**Searching single layers that contain sulfur for a wanted effective hole mass**

We search 10 single layers that contain sulfur for one whose effective hole mass equals 2.360 mₑ within 0.090 mₑ. Each candidate in turn gets a calculation with PBE in Quantum ESPRESSO. The table below lists the band gap of every candidate, taken from earlier calculations.

```
candidate      band gap (eV)
Bi2TeSeS                1.20
HfTiS4                  0.49
SiPS3                   1.47
Zr2SeS3                 0.82
Al2SeS                  2.03
Bi4TeS5                 1.04
Zr2Hf2TeSe3S4           0.35
Sc2TeSeS                1.07
Pb2SO                   1.29
Ga2SeS                  2.01
```

Earlier results for single layers that contain sulfur show that those with a larger band gap mostly have a larger effective hole mass, and this guides the choice of the next candidate. Starting with SiPS3, we find an effective hole mass of 0.676 mₑ. Since the value is too low, we choose Al2SeS, with a larger band gap of 2.03 eV. The calculation gives 2.404 mₑ. Al2SeS reaches 2.404 mₑ, close enough to 2.360 mₑ, and so ends the search after two runs.